The task is to find the strain along [001] under uniaxial stress at which the volume per atom of Ag12Sn3Sb (Pmm2) reaches 19.062 Å³, within 0.006 Å³. Each run is an r2SCAN calculation in VASP. Calculations can be performed at -0.8, 0, +0.8 and +1.6 % only.

The first run, at -0.8 %, gives 18.944 Å³. The current value is too low. Since stretching a crystal usually gives it more volume, the next run uses 0 %, which gives 18.984 Å³. A straight line through the last two runs reaches the target at about +1.56 %. The nearest available setting is +1.6 %, which gives 19.059 Å³. The result matches the target 19.062 Å³ within the tolerance, so no further runs are needed.

The table below lists all runs described above, in the order in which they were made.

| strain (%) | volume per atom (Å³) |
|---|---|
| -0.8 | 18.944 |
| 0 | 18.984 |
| 1.6 | 19.059 |